### Tuning the mean nearest-neighbour distance of HfGeO4 (Cmmm) by biaxial strain in the (001) plane

Goal: find the biaxial strain in the (001) plane at which the mean nearest-neighbour distance of HfGeO4 (Cmmm) reaches 1.99 Å, within 0.01 Å. Calculated with SevenNet-l3i5 in SevenNet. We can compute at -3, -1.5, 0, +1.5 and +3 % and at no other settings.

Run 1, at +1.5 %, gives 1.97 Å.

Value too low at this point. Stretching a crystal usually moves its atoms apart, so we try +3 % next. The run gives 1.99 Å. This is within the tolerance of the target. The search ends.